Selecting from crystals that contain gallium by bulk modulus

The search covers 11 crystals that contain gallium. Sought: a bulk modulus of 29 GPa within 2 GPa, calculated with PET-MAD-S 1.6+D3(BJ) in UPET, one candidate per run. Known volume per atom per candidate, taken from previous calculations:

\begin{tabular}{lrr}
\hline
candidate & structure & volume per atom (Å³) \\
\hline
ScAlGa2Se6 & R3 & 21.606 \\
AlGa3In3As7 & R3m & 24.843 \\
Al2GaIn2As5 & Pm & 24.607 \\
Ga2SeS & P-3m1 & 22.852 \\
GaInSeS & R3m & 25.212 \\
GaInAs2 & Amm2 & 25.132 \\
AlGa2N3 & P3m1 & 10.955 \\
Ga4Tl4Se7S & Pm & 27.027 \\
Ga2Se5 & C2/m & 24.840 \\
GaTlTeSe & P-6m2 & 30.497 \\
Ga3In5Se6S2 & P3m1 & 26.739 \\
\hline
\end{tabular}

Earlier results for crystals that contain gallium show that a larger volume per atom mostly goes with a lower bulk modulus. This guides the choice of the next candidate.

Run 1: AlGa2N3. Result 198 GPa. Since the value is above the target, Ga4Tl4Se7S follows, with its larger volume per atom of 27.027 Å³. It gives 30 GPa. This crystal meets the target within tolerance, found after two runs. End of search.